# Lattice parameter c of MgZn3O4 (Pm) as a function of share of Zn replaced by Cd

The aim is to find the share of Zn replaced by Cd at which MgZn3O4 (Pm) has a lattice parameter c of 5.61 Å, within 0.03 Å. The lattice parameter c is calculated with PBEsol in VASP 6.6.1. Calculations are available only at 0, 33.3, 66.7 and 100 %.

A first calculation at 100 % gives 6.14 Å. With the extreme setting already giving too high a value, only settings in one direction are left to test. Next is 33.3 %, with a result of 5.80 Å. The last step went in the right direction but not far enough, so the next run is at 0 %. It gives 5.61 Å. The target value 5.61 Å is reached within the tolerance, which ends the search.

Below, the runs described in this section are listed in the order of execution.

```json
[
  {"share replaced (%)": 100, "c (Å)": 6.14},
  {"share replaced (%)": 33.3, "c (Å)": 5.80},
  {"share replaced (%)": 0, "c (Å)": 5.61}
]
```